For Cs2PbO3 (Cmc2_1), I determine with TPSS calculations in VASP the pressure at which the lattice parameter b comes to 7.8277 Å within 0.0100 Å. For this question I was limited to 0, 1, 2 and 4 GPa.

A first calculation at 0 GPa results in 7.8570 Å. At this point my result was too high. It is known that pressure usually shortens the lattice parameters, so the next setting I chose was 2 GPa, and it yielded 7.7451 Å. The runs at 0 GPa and 2 GPa enclose the target. A run at 1 GPa in between yields 7.7919 Å. The search ended without a match. Between the adjacent settings 0 GPa and 1 GPa, the result passes through 7.8277 Å, but neither run falls within the tolerance. Of the two, 0 GPa comes closest with 7.8570 Å. Interpolating linearly, I estimate that the target corresponds to about 0.5 GPa.

Below, the runs appear in the order of their execution.

| pressure (GPa) | b (Å) |
|---|---|
| 0 | 7.8570 |
| 2 | 7.7451 |
| 1 | 7.7919 |